This search looked for an elastic constant C12 of 128.3 GPa, within 5.0 GPa, among 15 crystals of space group Pm-3m. The elastic constant C12 was computed candidate by candidate with r2SCAN in VASP 6.6.1.

Each candidate's volume per atom, as obtained in earlier calculations, is given in the following table.

| candidate | volume per atom (Å³) |
|---|---|
| SrB6 | 10.52 |
| Sr3AsBr3 | 34.99 |
| Hf3TaC4 | 12.04 |
| Mg3GaAs | 24.42 |
| K3SF | 25.27 |
| Hf4C3N | 12.19 |
| Hf4CN3 | 11.71 |
| KB6 | 10.68 |
| Bi | 34.33 |
| TaMo3C4 | 10.57 |
| Sc3InC | 18.84 |
| Sr3PbO | 27.80 |
| Hf3CrN4 | 11.12 |
| Y3InP4 | 22.72 |
| Lu3TlC | 21.58 |

For crystals of space group Pm-3m, earlier results indicated that the elastic constant C12 was mostly lower when the volume per atom was larger. Candidates were picked on that basis.

For Bi, the first candidate, the result was 11.2 GPa. Since the value fell short of the target, Sc3InC was chosen for its smaller volume per atom of 18.84 Å³. Its result was 42.5 GPa. The result lay below the target. The next candidate, TaMo3C4, had a smaller volume per atom (10.57 Å³) and gave 177.2 GPa. Linear estimate of the volume per atom at the target: about 13.57 Å³. Nearest remaining candidate: Hf4C3N (12.19 Å³). Result: 116.2 GPa. A straight line through the last two results put the target at a volume per atom of about 11.87 Å³. Of the remaining candidates, Hf4CN3 came nearest (11.71 Å³) and gave 126.5 GPa. This was the crystal sought, and the search for 128.3 GPa ended after five runs.